# Target refractive index at 589 nm among crystals that contain aluminium

The question is which of 12 crystals that contain aluminium has a refractive index at 589 nm of 2.08, within 0.05. The refractive index at 589 nm is calculated for one candidate at a time with r2SCAN in VASP. The minimum direct gap of each candidate, known from earlier calculations, is listed in the table below.

<table>
<tr><th>candidate</th><th>minimum direct gap (eV)</th></tr>
<tr><td>LaYAl2O6 (P-3m1)</td><td>4.40</td></tr>
<tr><td>AlGa2Ag3S6 (P31c)</td><td>1.68</td></tr>
<tr><td>LaAlO3 (cubic perovskite)</td><td>4.14</td></tr>
<tr><td>Al2Te3 (I4_1md)</td><td>2.33</td></tr>
<tr><td>Li2AlGaSe4 (I-4)</td><td>3.15</td></tr>
<tr><td>AlAs (wurtzite)</td><td>2.29</td></tr>
<tr><td>Al7InN8 (P-3m1)</td><td>4.53</td></tr>
<tr><td>LaAl2BiO6 (P-3m1)</td><td>2.98</td></tr>
<tr><td>AlGaTeS2 (Imm2)</td><td>2.51</td></tr>
<tr><td>TaAlSn2O6 (Fm-3m)</td><td>2.24</td></tr>
<tr><td>AlN (wurtzite)</td><td>4.93</td></tr>
<tr><td>Al6AsN5 (P31m)</td><td>3.50</td></tr>
</table>

Earlier results for crystals that contain aluminium show that those with a larger minimum direct gap mostly have a lower refractive index at 589 nm. This was used to guide the choice of candidates.

First, AlGaTeS2 is tried, giving 2.68. Since the value is too high, a larger minimum direct gap is looked for. LaAlO3 (4.14 eV) is chosen and gives 2.13. With this, the sought crystal is found, and no further candidates were calculated.